At which biaxial strain in the (0001) plane does the mean nearest-neighbour distance of Pt3SnSe7S (P3m1) reach 2.570 Å within 0.001 Å? Determined by calculations with PBE+D3(BJ) in the unnamed plane-wave code. The available settings are limited to 0, +0.8, +1.6 and +2.4 %.

First run at +2.4 % gives 2.579 Å. Current value: too high. Because stretching a crystal usually moves its atoms apart, the search moves to +0.8 % and obtains 2.563 Å. A straight line through the last two runs reaches the target at about +1.50 %. The nearest available setting, +1.6 %, gives 2.571 Å. The search is complete after three runs, as this result lies within tolerance.